Here we search for the share of Hf replaced by Sn that gives ZrHf3O8 (I-42m) a density of 6.699 g/cm³, within 0.100 g/cm³, using PBE in VASP. Keep in mind that runs can be done at 0, 33.3, 66.7 and 100 % and nowhere in between.

We start at 33.3 % and get 8.355 g/cm³. The result lies above the target. A second run at 0 % shows which way to go: it gives 9.238 g/cm³.

From the last two runs, a linear estimate puts the target at about 96 %. At 100 %, the nearest available setting, the result is 6.707 g/cm³. The result is within the tolerance, so no more runs are needed. The search took three runs.